Which of 12 films with (11-20) faces has an electron affinity of 2.29 eV, within 0.08 eV? We calculate the electron affinity with PBE in Quantum ESPRESSO, one candidate at a time.

The table below lists the band gap of each candidate, taken from earlier calculations.

| candidate | crystal structure | film | band gap (eV) |
|---|---|---|---|
| MgBeO2(11-20) | P3m1 | 9.1 Å | 3.50 |
| AlGa3Sb2As2(11-20) | P3m1 | 6.3 Å | 0.50 |
| SnC(11-20) | wurtzite | 7.2 Å, H-capped | 2.49 |
| Al4InAs2P3(11-20) | R3m | 4.0 Å | 2.08 |
| ScInCdO4(11-20) | R3m | 7.0 Å | 1.49 |
| Ga2SbP(11-20) | R3m | 8.3 Å | 0.94 |
| ScN(11-20) | P6_3/mmc | 5.5 Å | 1.06 |
| SrZn2Sb2(11-20) | P-3m1 | 9.1 Å | 0.73 |
| SnPb2TeS2(11-20) | P3m1 | 4.3 Å | 1.38 |
| Al2SbAs(11-20) | R3m | 8.5 Å | 0.93 |
| InBP2(11-20) | – | 7 Å, P at the surface | 0.60 |
| In2BiSb(11-20) | R3m | 7.2 Å | 0.24 |

Earlier results for films with (11-20) faces show that those with a larger band gap mostly have a smaller electron affinity. We can use this to guide our choice. The first candidate is SnPb2TeS2(11-20), and its electron affinity comes out as 3.25 eV. Too high. The next candidate should have a larger band gap, so we take SnC(11-20), at 2.49 eV, and get 2.31 eV. This lies within the tolerance, so the search ends with this crystal.